This part records a search among 11 crystals of space group P-42_1c for a formation energy of -1.32 eV/atom, within 0.10 eV/atom. Each candidate was calculated on its own with PBEsol in VASP.

The table below lists the volume per atom of each candidate, taken from earlier calculations.

```
candidate  volume per atom (Å³)
Bi2O3                      16.8
In4S                       24.7
Sc2O3                      14.2
Pd4Se                      15.4
Y2O3                       17.5
Na3AsSe4                   24.2
Na3PS4                     20.8
In4Te                      27.7
In2O3                      15.3
Na3AsS4                    21.4
Pd4S                       14.4
```

In my earlier results for crystals of space group P-42_1c, those with a larger volume per atom mostly also have a higher formation energy. I used this to guide the choice, but only within crystals of space group P-42_1c.

I started with In4Te, whose formation energy came out as 0.00 eV/atom. Too high. I picked Na3AsS4 next, with a smaller volume per atom of 21.4 Å³, and obtained -0.77 eV/atom. From a linear estimate through the last two results, the target lies near a volume per atom of 16.9 Å³. The closest remaining candidate is Bi2O3, at 16.8 Å³. It gave -1.27 eV/atom. Since this result is within the tolerance, I stopped here. This is the crystal the search was for.